The biaxial strain in the (110) plane at which KLaZrSnO6 (I-4) reaches a target strain normal to the plane

We look for the biaxial strain in the (110) plane at which the strain normal to the plane of KLaZrSnO6 (I-4) reaches -0.7 % within 0.2 %, and answer this with CHGNet 0.3.0 calculations in the chgnet package. Calculations are possible at -2, -1, +1 and +2 % and at no intermediate or further settings.

We start at -1 % and obtain 0.9 %. The current result is too high. It is known that a crystal that is stretched in a plane usually gets thinner across it. The search accordingly steps to +1 %, where the value becomes -0.8 %. The value falls within the tolerance, and the search concludes here.